This search looks through 11 crystals of space group P-3m1 for a maximum zone-centre phonon frequency without LO shift of 198 cm⁻¹, within 20 cm⁻¹. I ran PBE calculations in CP2K for one candidate after another.

The table below gives the volume per atom of each candidate, taken from earlier calculations.

| candidate | volume per atom (Å³) |
|---|---|
| KTlI2 | 46.1 |
| SiGe | 22.0 |
| Pb3Se2S | 29.2 |
| LaIn2N3 | 15.0 |
| Nb2W | 17.4 |
| CdPb2Te2Se | 31.4 |
| Al2CuAg | 17.4 |
| CaCd2Sb2 | 29.8 |
| TlAu3O2 | 22.6 |
| ScGa2InO6 | 11.8 |
| Al2CuPd | 16.4 |

Earlier results for crystals of space group P-3m1 show that those with a larger volume per atom mostly have a lower maximum zone-centre phonon frequency without LO shift. I use this to guide the choice.

I began with KTlI2, whose maximum zone-centre phonon frequency without LO shift I calculated as 109 cm⁻¹. To bring the value up, I picked CdPb2Te2Se, with a smaller volume per atom (31.4 Å³), and got 129 cm⁻¹. Since the value falls short of the target, I took Pb3Se2S, whose volume per atom is smaller at 29.2 Å³. The result was 194 cm⁻¹. This crystal is the one I was looking for.